**Which of the crystals that contain bismuth reaches a target formation energy**

We search among 12 crystals that contain bismuth for one with a formation energy of -2.43 eV/atom within 0.10 eV/atom, computing one candidate at a time with PBEsol in VASP.

We start from the mean atomic mass, which is known for all candidates:

```
candidate   structure  mean atomic mass (u)
HgBi2            Fmmm                206.18
Rb3Ag3Bi2       P-6m2                124.75
La2ScBiO6          R3                 62.77
YGaNi3Bi        P-6m2                 90.61
CrIrBi2O6        P4mm                 75.82
CsK2Bi        Heusler                105.02
TiNiBi2Se6         R3                 99.83
MnFeBiSbO6         R3                 53.75
Li2CuBi       Heusler                 71.60
KLaHfBiO6       F-43m                 66.15
MnGaFeBi       Pmn2_1                 97.37
AlGa3BiSb3       Pmm2                101.30
```

Earlier results indicate that, among crystals that contain bismuth, the formation energy is mostly higher when the mean atomic mass is higher. We let this guide the search.

We begin with La2ScBiO6 and find -2.96 eV/atom. Since the result is too low, we go to a higher mean atomic mass: YGaNi3Bi, at 90.61 u, gives -0.29 eV/atom. A straight line through the last two results puts the target at a mean atomic mass of about 68.30 u. Among the remaining candidates KLaHfBiO6 comes nearest (66.15 u), and it gives -2.40 eV/atom. For KLaHfBiO6 the value is -2.40 eV/atom, close enough to -2.43 eV/atom. The search takes three runs.